Matching a target density within crystals that contain titanium

Question: which of the 15 crystals that contain titanium reaches a density of 9.38 g/cm³, within 0.20 g/cm³? It is answered by calculating one candidate at a time with PBE in Quantum ESPRESSO.

The mean atomic mass of each candidate is already known:

| candidate | structure | mean atomic mass (u) |
|---|---|---|
| LiTiSnSbO6 | R3 | 39 |
| TiAl | I4_1/amd | 37 |
| Ti3Sb | Pm-3n | 66 |
| Rb2TiAgF6 | Fm-3m | 44 |
| Ti3Pd2PtGe3 | Amm2 | 85 |
| Zr2TiN3 | Immm | 45 |
| Hf2Ti2CN | Cmmm | 80 |
| BaSr2Ti3O9 | P-3m1 | 40 |
| Ti2Ta2NbC5 | R3m | 61 |
| YTiN2 | P4/mmm | 41 |
| TiAlCoNi | Pmmm | 48 |
| Cs3TiF7 | P4/mbm | 53 |
| Ti2Zn | I4/mmm | 54 |
| Ti3Nb | I4/mmm | 59 |
| TiTaVWC2 | Pm | 81 |

Among crystals that contain titanium, a higher mean atomic mass has mostly gone with a higher density in earlier results, so the search uses this as a guide.

Candidate one, Zr2TiN3, has a density of 6.64 g/cm³.

That is too low, so a crystal with a higher mean atomic mass comes next: Ti2Ta2NbC5, with a mean atomic mass of 61 u. It gives 9.36 g/cm³.

Since this result meets the target within the tolerance, this crystal is the answer.